**Finding the biaxial strain in the (001) plane that gives Si5GeSnC5 (Pm) a chosen density**

We searched for the biaxial strain in the (001) plane that gave Si5GeSnC5 (Pm) a density of 4.254 g/cm³, within 0.010 g/cm³. The calculations used PBE+D3(BJ) in CP2K 2026.2. The available settings were -2, -1, 0, +1 and +2 %. No others could be used.

A first run at 0 % came out at 4.381 g/cm³. The current value was too high. The next step followed from the fact that stretching a crystal usually lowers its density. We chose +2 %. It gave 4.249 g/cm³. This lay within the tolerance of the target, so we stopped.